Selection by Debye temperature within a set of crystals that contain chlorine

The goal is to find, among 10 crystals that contain chlorine, a crystal with a Debye temperature of 554.5 K. A deviation of 8.0 K is accepted. The Debye temperature of each candidate is computed separately with PBEsol in Quantum ESPRESSO. For each candidate, the volume per atom is already available from earlier calculations. These values are collected in the following table.

```
candidate,structure,volume per atom (Å³)
Li2Ag2BrCl3,R3m,19.28
K2PtCl4,P4/mmm,28.22
CsKHCl,P4mm,32.56
Sr3NCl3,Pm-3m,25.89
Li6BrClO2,P4/mmm,11.77
KCl,rock salt,30.38
K3NaCl4,Pm-3m,28.47
CsRb3Cl4,Im-3m,30.57
Cs2SnBr4Cl2,I4/mmm,33.74
Na2ScH4ClO4,P4/nmm,12.92
```

The choice of candidates follows a trend seen in earlier results for crystals that contain chlorine. In these, a larger volume per atom usually comes with a lower Debye temperature. We start with Sr3NCl3. The calculation gives 322.1 K. The target is higher than this result. A candidate with a smaller volume per atom is therefore chosen. Li6BrClO2, at 11.77 Å³, gives 560.0 K. The tolerance is met by this crystal. The search took two runs in total.